I wanted to find, among 10 crystals that contain oxygen, one with a density of 6.4 g/cm³ give or take 0.1 g/cm³. Each candidate was calculated in turn with MACE-MPA-0 in MACE 0.3.16.

The mean atomic mass is already known for every candidate, as listed below.

| candidate | mean atomic mass (u) |
|---|---|
| Sr2ZrHfO6 (P4/mcc) | 54 |
| La4Se3O3 (P2/m) | 84 |
| ZrHfTi2O8 (P422) | 41 |
| Mg3ZnSn2O8 (R-3m) | 36 |
| Sc2HfPbO6 (Pmn2_1) | 57 |
| Zr2NbSiO8 (Cmmm) | 36 |
| VO2 (Pnma) | 28 |
| KLiO (half-Heusler) | 21 |
| La2O3 (Pbcn) | 65 |
| ZnHgO2 (P3m1) | 74 |

Earlier results for crystals that contain oxygen suggest that the density is mostly higher when the mean atomic mass is higher. That guided my choice.

For Zr2NbSiO8, my first candidate, the density is 5.2 g/cm³. To bring the value up, Sr2ZrHfO6 is chosen for its higher mean atomic mass (54 u). Result: 6.3 g/cm³. This is the one, and the search ends here.